At which pressure does the volume per atom of ZnSe (rock salt) come to 18.8 Å³, within 0.1 Å³? Calculations with r2SCAN in VASP answer this. Runs are available only at the following settings: 0, 2, 4 and 8 GPa.

The search starts at 2 GPa, which gives 18.4 Å³. At this point the value is too low. We know that pressure lowers the volume per atom. Following that, the next choice is 0 GPa, and the result is 18.8 Å³. The result lies within the tolerance, and the search is finished.